**Setting the lattice parameter c of Y3Pd4 (R-3) by adjusting the pressure**

Using r2SCAN in VASP 6.6.1, we look for the pressure that brings the lattice parameter c of Y3Pd4 (R-3) to 5.7122 Å, within 0.0030 Å. The set of possible runs is fixed: 0, 1, 2 and 4 GPa.

We start at 1 GPa, which gives 5.7185 Å.

The current value is too high. It is known that pressure usually shortens the lattice parameters, so 4 GPa is the sensible next step. The run at 4 GPa gives 5.6755 Å.

The runs at 1 GPa and 4 GPa lie on either side of the target, so the next one is at 2 GPa, between them, giving 5.7035 Å.

The search ends without a match. 1 GPa and 2 GPa are adjacent settings whose results bracket 5.7122 Å, yet both fall outside the tolerance. 1 GPa comes closest, giving 5.7185 Å. Interpolating linearly between them puts the target at roughly 1.4 GPa.